Which of 10 crystals with the rock-salt structure that contain selenium has a bulk modulus of 57.31 GPa, within 2.00 GPa? Candidates are calculated one after another with r2SCAN, run in VASP 6.6.1.

Earlier calculations give the following values of mean nearest-neighbour distance for the candidates.

| candidate | mean nearest-neighbour distance (Å) |
|---|---|
| HgSe | 2.87 |
| YSe | 2.88 |
| NdSe | 3.01 |
| CdSe | 2.85 |
| GaSe | 2.73 |
| SnSe | 3.01 |
| PdSe | 2.63 |
| InSe | 2.93 |
| CaSe | 2.97 |
| EuSe | 3.05 |

Previous results for crystals with the rock-salt structure that contain selenium indicate that a larger mean nearest-neighbour distance mostly comes with a lower bulk modulus. Candidates were chosen with this in mind.

1. The first candidate is GaSe, with a bulk modulus of 66.10 GPa.
2. The value lies above the target. A larger mean nearest-neighbour distance is therefore sought, and CdSe, at 2.85 Å, gives 70.39 GPa.
3. Against the rule of thumb, CdSe moved the result away from the target. Clearly the mean nearest-neighbour distance is not the only factor, and the search goes on. Since the last value exceeds the target, a candidate with a larger mean nearest-neighbour distance is chosen. InSe (2.93 Å) gives 57.93 GPa.

This crystal is the one sought, and the search ends.